**Selection from elemental crystals by shear modulus**

One candidate at a time, the shear modulus of 14 elemental crystals is calculated with revPBE in SIESTA until one comes to 27 GPa, within 5 GPa. From earlier calculations, the volume per atom values are as follows.

| candidate | volume per atom (Å³) |
|---|---|
| C (P6_3/mmc) | 5.839 |
| Si (P6_3/mmc) | 20.868 |
| Sr (bcc) | 52.920 |
| Pt (fcc) | 15.787 |
| Au (fcc) | 18.622 |
| V (bcc) | 13.776 |
| Ti (fcc) | 17.817 |
| Ba (bcc) | 58.180 |
| Pd (fcc) | 15.527 |
| Ni (fcc) | 11.145 |
| Mg (hcp) | 23.419 |
| Al (hcp) | 16.488 |
| W (bcc) | 16.386 |
| Mo (bcc) | 15.973 |

Among elemental crystals, a larger volume per atom mostly goes with a lower shear modulus, according to earlier results. The search uses this. Starting with Pd gives a shear modulus of 40 GPa. Too high. The next choice is Al, whose volume per atom is larger at 16.488 Å³. It yields 24 GPa. It matches the target of 27 GPa. Search complete after two runs.